The question here is which of 10 crystals that contain tellurium has a minimum direct gap of 0.589 eV, within 0.040 eV. The minimum direct gap is calculated for one candidate at a time with PBE+D3(BJ) in VASP 6.6.1.

As a starting point, the workflow draws on earlier calculations of the volume per atom, listed here for every candidate.

```
candidate	volume per atom (Å³)
ScBiTe2S (R3m)	27.457
MoTeSe (P6_3mc)	21.795
Bi2Sb2TeSe4S (Pm)	27.801
Hg3TeS2 (C2)	26.267
TeF4 (P2_12_12_1)	16.050
Sb4AsTe4Br (Cm)	30.285
InBi2SbTe3Se3 (Cm)	29.903
Ga6In2Te3Se5 (P3m1)	27.727
W4TeSe7 (P3m1)	20.378
Sb4Te4SeS (Pm)	29.123
```

The choice is guided by earlier results for crystals that contain tellurium, where the minimum direct gap is mostly smaller when the volume per atom is larger.

1. The search starts with Hg3TeS2, and the calculation gives 0.657 eV.
2. This is too high, so the next candidate should have a larger volume per atom. The choice is ScBiTe2S, whose volume per atom is 27.457 Å³, and it gives 0.566 eV.

This crystal satisfies the target within the tolerance, which ends the search after two runs.